# The pressure required for a chosen density in SnAs (rock salt)

We wish to determine the pressure for which SnAs (rock salt) has a density of 7.223 g/cm³, allowing a tolerance of 0.020 g/cm³. Each trial is a calculation with LDA, carried out in ABINIT 10.8.3. Only the settings 0, 1, 2, 3 and 4 GPa may be used for runs. Intermediate values are not accessible.

We begin at 4 GPa, which yields 7.390 g/cm³. Because pressure raises the density, a result that is too high tells us on which side of the current setting to look. The next run uses 2 GPa and yields 7.230 g/cm³. This value is close enough to 7.223 g/cm³, and the search is complete after two runs.